Dependence of the maximum atomic spin moment of Fe2Ni (I4/mmm) on biaxial strain in the (001) plane, with a search for a set value

This section determines the biaxial strain in the (001) plane at which the maximum atomic spin moment of Fe2Ni (I4/mmm) reaches 2.51 μB, within 0.01 μB. The answer is obtained from PBE calculations in VASP. The available runs are restricted to the settings -1.6, -0.8, 0, +0.8 and +1.6 %.

The first run, at −1.6 %, gives 2.48 μB. Because the initial run was made at the extreme setting and its value was too low, the search could continue in one direction only. At 0 % the value is 2.54 μB.

A linear estimate from the last two runs places the target near −0.80 %. The closest setting available, −0.8 %, yields 2.51 μB. This meets the target within the tolerance, and the search is concluded.